### Which of the crystals that contain calcium has the formation energy we want

You wanted to know which of the 13 crystals that contain calcium has a formation energy of -1.390 eV/atom, within 0.100 eV/atom. Since the formation energy has to be calculated for one candidate at a time, I ran them one after another with PBE in VASP. Each candidate's volume per atom was already available from earlier calculations, and the table below lists them.

| candidate | structure | volume per atom (Å³) |
|---|---|---|
| Ca4ScNbSe8 | C2/m | 27.38 |
| Ca2Fe7P4 | Pmn2_1 | 13.94 |
| CaLaAl2O6 | Fm-3m | 10.84 |
| CaTiO3 | I4/mcm | 11.48 |
| Ca2Pr3Al8Fe | R3m | 22.66 |
| K2CaZrO4 | F-43m | 27.06 |
| CaCu2O2 | I4_1/amd | 13.64 |
| Ca8Fe3Rh2 | Pm-3m | 27.06 |
| CaGe2 | I4/mmm | 22.37 |
| CaGa | Cmcm | 26.22 |
| Ca2VNiO6 | P4/mmm | 10.80 |
| CaSn3Se2S2 | P4/mmm | 26.05 |
| Ca2TiRuO6 | P4/mmm | 11.80 |

Since earlier results for crystals that contain calcium show that a larger volume per atom mostly comes with a higher formation energy, I let this guide the choice.

1. I started with Ca2Fe7P4, whose formation energy came out at -0.576 eV/atom.
2. Being too high, the result pointed to a crystal with a smaller volume per atom. That was Ca2VNiO6, at 10.80 Å³, with a result of -2.218 eV/atom.
3. On a straight line through the previous two points the target falls at a volume per atom of about 12.38 Å³. Taking the nearest candidate left, Ca2TiRuO6 (11.80 Å³), gave -2.421 eV/atom.
4. The rule of thumb failed for Ca2TiRuO6, whose result lay further from the target, so the volume per atom alone does not settle it. The search continued from that point. To bring the value up, the next candidate needed a larger volume per atom, so I took CaCu2O2 (13.64 Å³), which gave -1.405 eV/atom.

This is therefore the crystal the search was meant to find, reached after four runs.